# Finding the biaxial strain in the (11-20) plane at which CuScO2 (R-3m) reaches a target mean nearest-neighbour distance

The question is at which biaxial strain in the (11-20) plane the mean nearest-neighbour distance of CuScO2 (R-3m) reaches 1.93 Å, within 0.01 Å. This can be answered with calculations using PET-MAD-S 1.6 in UPET 0.3.1. Only the following settings can be run: 0, +1.5, +3 and +4.5 %.

The first calculation is at 0 % and yields 1.90 Å. The value so far is too low. Since stretching a crystal usually moves its atoms apart, the next setting to try is +1.5 %, which gives 1.91 Å.

A linear estimate based on the last two runs suggests +4.5 %. The closest setting is +4.5 %, and the calculation there gives 1.95 Å. The linear estimate from the last two runs is about +3.0 %. The nearest setting I can use is +3 %, and it gives 1.93 Å. That falls within the tolerance around the target, which ends the search.